# Selecting one of the crystals of space group Pm by its minimum direct gap

mBJ calculations in VASP are run on 13 crystals of space group Pm, one at a time, until one shows a minimum direct gap of 3.61 eV within 0.20 eV. The geometries come from a prior relaxation with r2SCAN.

The mean atomic mass of each candidate is known in advance and given below.

| candidate | mean atomic mass (u) |
|---|---|
| Ge3Sn3N8 | 49.0 |
| Si2Ge3SnN8 | 36.1 |
| LaLuY2O6 | 58.8 |
| WGeO5 | 48.1 |
| Ge6Sn2TeSe7 | 84.6 |
| LaLuSc2O6 | 50.0 |
| ScIn3N4 | 55.7 |
| Zn5HgSe6 | 83.4 |
| In3BN4 | 51.4 |
| SiGe5N8 | 35.9 |
| In3SbAsP | 95.4 |
| Cd4SeS3 | 78.1 |
| AlInAsP | 61.9 |

Earlier results for crystals of space group Pm show that those with a higher mean atomic mass mostly have a smaller minimum direct gap. This guides the choice.

The first calculation, for SiGe5N8, gives a minimum direct gap of 3.98 eV. The last result is above the target, so Si2Ge3SnN8 follows, whose mean atomic mass of 36.1 u is higher. It yields 3.55 eV. This crystal is the match, and the search concludes.